### Finding the strain along [111] under uniaxial stress that gives Ba2YNbO6 (Fm-3m) the wanted volume per atom

The task is to find the strain along [111] under uniaxial stress at which the volume per atom of Ba2YNbO6 (Fm-3m) reaches 15.505 Å³, within 0.007 Å³. We answer this with PBE calculations in SIESTA. Runs can only be done at the following settings: -0.75, 0, +0.75 and +1.5 %.

Our starting point is 0 %, with a result of 15.457 Å³. It helps to remember that stretching a crystal usually gives it more volume. Our value is too low, so +1.5 % is the next setting on the right side, and it gives 15.557 Å³.

From the last two runs, a linear estimate puts the target at roughly +0.72 %. We run at +0.75 %, as close as we can get, and obtain 15.506 Å³. This is within the tolerance of the target, so the search stops here.